I wanted to know at which biaxial strain in the (11-20) plane the volume per atom of IrTe2 (CdI2 type) would come to 24.43 Å³, within 0.04 Å³. This was worked out with r2SCAN+D3(BJ) calculations in VASP 6.6.1. Calculations could be done only for the settings -1.5, -0.75, 0, +0.75 and +1.5 %, and no values between or beyond these were available.

The first setting tried was 0 %, and the result was 24.22 Å³. At this point the value was too low. From physics, stretching a crystal usually gives it more volume. Following this, +0.75 % was run next and gave 24.43 Å³. With 24.43 Å³ at +0.75 %, the target was met after two runs.